**Selecting among films with (10-10) faces a crystal with a chosen surface energy**

The task is to find, among 14 films with (10-10) faces, a crystal whose surface energy is 1.206 J/m², allowing a deviation of 0.100 J/m². We calculate the candidates one after another with PBEsol in VASP 6.6.1.

Before we begin, it is helpful to see the mean nearest-neighbour distance of each candidate. The values in the table come from earlier calculations.

```
candidate         crystal structure    film  mean nearest-neighbour distance (Å)
Si2C(10-10)                   P-3m1   5.5 Å                                 1.85
FeCo(10-10)                    R-3m   5.7 Å                                 2.38
NiS(10-10)                NiAs type   5.9 Å                                 2.27
LiC6(10-10)                  P6/mmm   7.5 Å                                 1.49
Sn3Te2Se(10-10)               P-3m1   3.8 Å                                 2.85
PdSb(10-10)               NiAs type  10.6 Å                                 2.68
InSb(10-10)                wurtzite  15.9 Å                                 2.80
LiIO3(10-10)                   P6_3  14.0 Å                                 1.86
MgZnCdTe3(10-10)             P6_3mc   7.7 Å                                 2.68
TaN(10-10)                    P-62m   7.5 Å                                 2.08
CoCuSn2(10-10)                P-3m1  13.8 Å                                 2.51
InNi(10-10)                  P6/mmm  12.0 Å                                 2.56
Al2CuIr(10-10)               P6_3mc   7.2 Å                                 2.47
MnPdGe(10-10)                 P-62m   4.1 Å                                 2.55
```

It helps to know a trend seen in earlier results for films with (10-10) faces: a larger mean nearest-neighbour distance usually comes with a lower surface energy. We rely on this trend when picking candidates. Our starting candidate is MnPdGe(10-10), whose surface energy is found to be 1.545 J/m². The result lies above the target. We therefore turn to PdSb(10-10), which has a larger mean nearest-neighbour distance of 2.68 Å, and obtain 0.850 J/m². A linear estimate from the last two results suggests a mean nearest-neighbour distance of roughly 2.61 Å. Among those left, InNi(10-10) is the nearest, at 2.56 Å. Its result is 1.302 J/m². This crystal therefore meets the target of 1.206 J/m², and the search is complete. It took three runs.